Target: a Fermi velocity of 6.88 ×10⁵ m/s for MoN (NiAs type), within 0.02 ×10⁵ m/s. The shear strain between [11-20] and [1-100] is varied, and each run is calculated with r2SCAN in VASP 6.6.1. Runs can be made at 0, +1.8, +3.6 and +5.4 % and at no other settings.

The run at 0 % comes first and gives 7.19 ×10⁵ m/s. With the value of the first run too high at the extreme setting, the search can proceed in one direction only. It continues with +1.8 %, giving 7.14 ×10⁵ m/s. Continuing in the same direction, a run at +5.4 % gives 6.89 ×10⁵ m/s. This satisfies the target within tolerance, and the search ends.